Runs with PBEsol in the unnamed code determine at which biaxial strain in the plane normal to [001] the pressure of ZnSnAs2 (chalcopyrite) equals 1.4 GPa, within 0.1 GPa. The search is limited to the settings -3, -2.25, -1.5 and -0.75 %.

We start at -0.75 % and obtain 0.5 GPa. The value so far is too low. Since stretching a crystal lowers the pressure in it, the search moves to -2.25 %, which gives 1.4 GPa. This value falls within the tolerance, and the search concludes.